## Finding the biaxial strain in the (001) plane that gives SiGeSn2 (Pmm2) a chosen volume per atom

Calculations with PET-OMat-S in UPET 0.3.1 determine the biaxial strain in the (001) plane that brings the volume per atom of SiGeSn2 (Pmm2) to 28.409 Å³ within 0.070 Å³. Runs are possible only at -1.5, 0, +1.5 and +3 %.

Run 1 at 0 %: 28.851 Å³. Current value: too high. Because stretching a crystal usually gives it more volume, the search moves to −1.5 % and obtains 28.401 Å³. That matches 28.409 Å³ within tolerance, and the search stops here, after two runs.